Question: at which strain along [001] under uniaxial stress does the band gap of SnPb4Te4Se (Imm2) reach 0.60 eV, within 0.01 eV? We answer it with calculations using HSE06@PBE in GPAW. Before these calculations, the structures had been relaxed with PBE. The available settings are -1.2, 0, +1.2 and +2.4 %. There are no runs at any other setting.

Starting point: 0 %, which gives 0.71 eV. Too high, and one run alone gives no direction. At +2.4 % the result is 0.76 eV. Moving that way made it worse, so -1.2 % next, on the other side. Result: 0.61 eV. That is within the tolerance, so the search stops here.

For reference, the runs just described, in the order they were carried out:

```
strain (%)  band gap (eV)
0                    0.71
2.4                  0.76
-1.2                 0.61
```